## The pressure at which ScAuCl4 (C2/m) attains a chosen lattice parameter a

The aim here is to find the pressure at which ScAuCl4 (C2/m) has a lattice parameter a of 11.2863 Å to within 0.0400 Å. We address this with PBE+D3(BJ) in GPAW. Runs are available at 0, 1.5, 3 and 6 GPa and at no other settings.

A first run at 0 GPa returns 11.6680 Å. The value so far is too high. Since pressure usually shortens the lattice parameters, the next run moved to 3 GPa, which gave 11.1023 Å. A straight line through the last two runs reaches the target at about 2.0 GPa. The nearest available setting is 1.5 GPa, which gives 11.2742 Å. This meets the target of 11.2863 Å within the tolerance, which concludes the search.